**The mean nearest-neighbour distance of NiSi (Pmmn) as a function of biaxial strain in the (001) plane**

The aim is to find the biaxial strain in the (001) plane that brings the mean nearest-neighbour distance of NiSi (Pmmn) to 2.32 Å, within 0.01 Å. Each run is a PET-OMAD-S calculation in UPET. For reference, the available settings are 0, +1.2, +2.4 and +3.6 %, and no others.

The first run, at 0 %, gives 2.34 Å.

A value above the target at the outermost setting leaves settings on one side only. The next, +2.4 %, yields 2.30 Å.

A linear estimate from the last two runs puts the target near +1.2 %. The closest setting that can be used is +1.2 %, and it gives 2.32 Å.

This falls within the tolerance, so the search is complete.